Question: which of these 10 films with (100) faces reaches an ionisation energy of 4.58 eV, within 0.06 eV? I answer it by calculating candidates one by one with PBEsol in VASP. Earlier calculations give the band gap of each candidate, as listed below.

```
candidate        crystal structure                    film  band gap (eV)
MgZnCdO3(100)                 Imm2                  10.0 Å          0.943
Cd4HgTe4Se(100)               Imm2                   6.8 Å          1.306
MgHg2Te3(100)                I-4m2                   4.6 Å          1.478
Zn2GaPN4(100)                  I-4                   8.9 Å          0.699
KAg2SbTe4(100)               I-42m                  18.3 Å          0.394
GaIn2P3(100)                 I-4m2                   8.1 Å          1.113
MgZn2O3(100)                Cmc2_1                   4.9 Å          2.238
AlCuO2(100)                 Pna2_1                  13.0 Å          0.732
LaZnSbO(100)                     –  8 Å, Sb at the surface          0.510
Ga3In3As5N(100)                  –  12 Å, N at the surface          0.615
```

I choose using a trend from earlier results for films with (100) faces: where the band gap is larger, the ionisation energy is mostly higher as well.

First I calculate Zn2GaPN4(100): 6.20 eV. The value is too high, so the next candidate is KAg2SbTe4(100), with a smaller band gap of 0.394 eV. It yields 4.58 eV. This is the crystal I was looking for, found after two runs.